The aim is the pressure at which the lattice parameter c of AlH3 (R-3c) comes to 11.63 Å, within 0.01 Å. The runs use PBE in VASP 6.6.1. The accessible settings are limited to 0, 1.5, 3 and 4.5 GPa.

The first run, at 0 GPa, gives 11.83 Å.

It is known that pressure usually shortens the lattice parameters. The value so far is too high, so the search continues with 3 GPa, which yields 11.70 Å.

By a linear estimate the target lies at about 4.6 GPa. The run at 4.5 GPa, the nearest setting, gives 11.64 Å.

The result lies close enough to 11.63 Å, within the tolerance, and the search is complete.